At which strain along [100] under uniaxial stress would the density of Ba2ZrNbO6 (P4/mmm) come to 6.124 g/cm³, within 0.007 g/cm³? This was determined by MACE-MPA-0 calculations in MACE. The set of settings at which runs could be made was restricted to -2, -1, 0, +1 and +2 %.

At 0 %, the first run gave 6.195 g/cm³. The run left the value too high. As stretching a crystal usually lowers its density, the setting was moved to +2 %, and the result was 6.128 g/cm³. The tolerance was met at this point, and the search ended.